The pressure at which Al4O5 (Cmcm) reaches a given minimum direct gap

To find the pressure at which Al4O5 (Cmcm) has a minimum direct gap of 0.933 eV (within 0.010 eV), calculations were run with PBEsol using VASP 6.6.1. Within this data set, results can only be looked up at 0, 2.5, 5, 7.5 and 10 GPa.

The first setting tried is 0 GPa, and the result is 1.111 eV. The search started at one end of the available settings. That first value is too high, so the remaining candidates all lie on one side, and 2.5 GPa comes next. Its result is 1.043 eV. A linear estimate from the last two runs gives about 6.5 GPa. The next run is therefore at 7.5 GPa, the nearest available setting, and the result is 0.935 eV. That lies close enough to the target of 0.933 eV, so no further runs are needed.